The goal is to find, among 12 crystals of 5 elements, one with a band gap of 1.000 eV to within 0.100 eV. We compute the band gap candidate by candidate, using r2SCAN+D3(BJ) in VASP. Already known for each candidate is its mean atomic mass, shown below.

| candidate | mean atomic mass (u) |
|---|---|
| MnH4SCl2O (C2) | 19.77 |
| GaSb3Te2Se2S2 (Cm) | 91.23 |
| Te2H3C4NO (P-1) | 30.57 |
| CuGeH12N2O6 (P-1) | 12.38 |
| ZnH10C10N2Cl4 (P2_1/c) | 13.53 |
| Nb3WTeSe4S3 (Cm) | 83.52 |
| ZrTaW2SeS7 (Pm) | 78.60 |
| As2H2C9S2Cl2 (P-1) | 23.23 |
| Bi4Sb4Te5SeS6 (Pm) | 111.61 |
| Al2Ga6Te3Se3S2 (Pm) | 72.26 |
| W3MoTe2Se3S3 (Pm) | 102.98 |
| H5C9SClO (P-1) | 11.57 |

So for crystals of 5 elements, earlier results say the mean atomic mass and the band gap mostly move in opposite directions. A higher mean atomic mass tends to mean a smaller band gap, and we pick on that basis.

We start with H5C9SClO, whose band gap comes out as 1.430 eV.

The value is too high. A crystal with a higher mean atomic mass is taken next, As2H2C9S2Cl2 (23.23 u), and gives 0.942 eV.

Here we have it: this crystal is the one we wanted.